The transverse strain of Zn2Al5Cu3 (Cm) should come to 0.533 %, within 0.070 %. I searched for the strain along [001] under uniaxial stress that does this, using LDA in SIESTA 5.4.2. The calculations can only be done at -2.4, -1.2, +1.2 and +2.4 %, so those are the values to pick from.

The starting point was -1.2 %, which gave 0.405 %.

The value so far is too low. We know that a crystal that is stretched in one direction usually shrinks across it. So I tried -2.4 % next. It gives 0.766 %.

Neither -2.4 % nor -1.2 % is within the tolerance, though 0.533 % lies between their results. They are neighbours, so nothing is left to try. The nearer one is -1.2 %, at 0.405 %. A linear estimate gives about -1.6 %.